The volume per atom of Al2SbAs (R3m) is to be brought to 26.5 Å³, within 0.1 Å³, by a suitable choice of share of As replaced by P. The calculations use SevenNet-l3i5 in SevenNet 0.13.0. Runs are possible at 0, 33.3, 66.7 and 100 %, and not at any setting in between.

The result of the first run, at 100 %, is 25.2 Å³.

The search began at the edge of the available settings, where the result came out too low. This leaves one direction open, and the run with 66.7 % gives 25.8 Å³.

Following a straight line through the last two runs, the target lies near 28 %. The next run uses 33.3 %, the nearest setting, and gives 26.5 Å³.

The result lies within the tolerance, and the search stops here.

Below, the same runs are summarized in a single table, ordered as they were carried out.

<table>
<tr><th>share replaced (%)</th><th>volume per atom (Å³)</th></tr>
<tr><td>100</td><td>25.2</td></tr>
<tr><td>66.7</td><td>25.8</td></tr>
<tr><td>33.3</td><td>26.5</td></tr>
</table>